For TaNbAl2N4O2 (P1), the gap between filled and empty levels depends on the share of N replaced by C. The aim is a gap between filled and empty levels of 2.807 eV, within 0.100 eV. We calculate it with PBE in VASP. The choice of setting is limited. A run can be made at 0, 6.25, 12.5 and 25 % only.

The first run, at 6.25 %, gives 1.138 eV. The value is below the target. The direction to move is not yet known, so we try 25 %. The result is 0.809 eV. The direction was wrong. We reverse and try 0 %, which yields 2.851 eV. This is within the tolerance. No further run is needed.